**Al (fcc): volume per atom controlled by strain along [001] under uniaxial stress**

Target: a volume per atom of 16.29 Å³ ± 0.01 Å³ for Al (fcc). Setting varied: strain along [001] under uniaxial stress. Method: PET-OMAD-S, run in UPET. Runs are possible only at the following settings: -2, -1, 0, +1 and +2 %.

Starting at 0 %, the result is 16.18 Å³. So far the value is too low, and stretching a crystal usually gives it more volume. Hence the next run uses +1 %. Result: 16.23 Å³. Drawing a straight line through the last two results puts the target near +2.2 %. The run at +2 %, the nearest setting, gives 16.29 Å³. The target 16.29 Å³ is met within the tolerance, and the search ends.